## Tuning the change in volume per atom of Zn (hcp) by pressure

At which pressure does the change in volume per atom of Zn (hcp) come to −7.08 %, within 0.30 %? We answer this with PBEsol calculations in VASP. Calculations are available only at 2, 4, 6 and 8 GPa.

The calculation at 4 GPa, the starting point, gives −3.94 %. A single run leaves the direction open, and the value is above the target. We therefore calculate at 6 GPa as well and obtain −5.61 %. A straight line through the last two runs reaches the target at about 7.8 GPa. The nearest available setting, 8 GPa, gives −7.12 %. This value falls within the tolerance, and no further runs are needed.